Which of these 9 crystals of the WC type has a maximum zone-centre phonon frequency without LO shift of 369 cm⁻¹, give or take 7 cm⁻¹? We go through them one by one, computing the maximum zone-centre phonon frequency without LO shift with SevenNet-l3i5 in SevenNet.

The earlier calculations give us the bulk modulus of every candidate, as the table shows:

```
candidate  bulk modulus (GPa)
NbP                       186
CoPt                      230
CoRh                      184
CoAg                      136
CuRh                      198
MoN                       355
CoCu                      199
ZrHf                       98
AgMo                      173
```

For crystals of the WC type, earlier results show that the bulk modulus and the maximum zone-centre phonon frequency without LO shift mostly rise together, with a higher bulk modulus going along with a higher maximum zone-centre phonon frequency without LO shift, and that guides the search.

Our first pick is CuRh. It comes out at 246 cm⁻¹.

The value is too low. The next choice is therefore MoN, which has a higher bulk modulus of 355 GPa, and its result is 367 cm⁻¹.

That matches the target of 369 cm⁻¹, so this is the crystal the search was after.